The entropy at 298 K of crystals of the CsCl type that contain ruthenium and the search for a match

The task is to find which of 8 crystals of the CsCl type that contain ruthenium has an entropy at 298 K of 26.2 J/(K·mol of atoms), give or take 0.3 J/(K·mol of atoms). Each candidate is calculated in turn with PBEsol, using VASP 6.6.1.

The starting point is the mean nearest-neighbour distance of each candidate, which earlier calculations have already supplied:

| candidate | mean nearest-neighbour distance (Å) |
|---|---|
| ScRu | 2.74 |
| TiRu | 2.64 |
| ZrRu | 2.80 |
| RuSi | 2.52 |
| AlRu | 2.58 |
| GaRu | 2.59 |
| HfRu | 2.77 |
| LuRu | 2.85 |

Previous results for crystals of the CsCl type that contain ruthenium point to a pattern. Those with a larger mean nearest-neighbour distance tend to have a higher entropy at 298 K, and this pattern steers the search.

The calculation for ScRu, the first candidate, gives 31.6 J/(K·mol of atoms). The result is above the target. Turning to a crystal with a smaller mean nearest-neighbour distance, we pick TiRu (2.64 Å) and get 26.1 J/(K·mol of atoms). With this, the target of 26.2 J/(K·mol of atoms) is met within the tolerance, and the search among the crystals is over.